# Which share of S replaced by Te gives Mg2HgSeS2 (P3m1) the lattice parameter c we want

This search looks for the share of S replaced by Te that gives Mg2HgSeS2 (P3m1) a lattice parameter c of 10.096 Å, within 0.020 Å. All runs use PBEsol in VASP. Runs can only be done at the following settings: 0, 12.5, 50, 87.5 and 100 %.

Starting at 0 %, we get 10.049 Å. The first run already used the setting at one end of the range, and the result came out too low. That leaves only the settings on one side, so the next run uses 12.5 %, which gives 10.131 Å. Between the neighbouring settings 0 % and 12.5 %, the result passes 10.096 Å, but neither run is close enough to count. The best we have is 12.5 %, with 10.131 Å. If the result changed linearly between the two, the target would be reached at about 7 %.